**Tuning the static permittivity of Mg2ScSe3F (P-6m2) by biaxial strain in the (0001) plane**

For Mg2ScSe3F (P-6m2), we search for the biaxial strain in the (0001) plane that gives a static permittivity of 20.3 within 0.6. The runs use PBEsol in VASP. Calculations are available only at -1.5, 0, +1.5 and +3 %.

The search begins at 0 %, with a result of 22.3.

This exceeds the target. A single run gives no direction. At −1.5 %, the result is 20.3.

It matches the target of 20.3 within the tolerance. No further runs are needed.